## Finding the pressure at which CS2 (rutile) reaches a target volume per atom

At which pressure the volume per atom of CS2 (rutile) comes to 23.69 Å³, within 0.40 Å³, is settled here by calculations with HSE06+D3 in VASP. Only the settings 0, 0.5, 1 and 2 GPa were available for the runs.

A first run is made at 0 GPa and gives 31.02 Å³. It is known that pressure lowers the volume per atom. With the present value too high, the next run therefore uses 0.5 GPa, which yields 27.62 Å³. The last two runs, joined by a straight line, place the target at about 1.08 GPa. At 1 GPa, the nearest setting to that, the result is 25.77 Å³. Drawing a straight line through the last two results puts the target at about 1.56 GPa, so the next run is at 2 GPa, the nearest setting available. It gives 23.42 Å³. The tolerance is satisfied at this point, which concludes the search.